The target is a volume per atom of 8.858 Å³ for ScAlO3 (I4/mcm), within 0.020 Å³. The setting to vary is the pressure. Each run uses PBEsol in Quantum ESPRESSO. We can run the calculation at 0, 3, 6 and 12 GPa only.

Start at 0 GPa. The result is 9.339 Å³. At this point the value is too high. The next setting follows from a known fact: pressure lowers the volume per atom. So we take 6 GPa. This gives 9.085 Å³. The last two runs give a straight line. It reaches the target at about 11.4 GPa. We run at 12 GPa, the nearest setting, and get 8.865 Å³. The value lies within the tolerance, so we stop.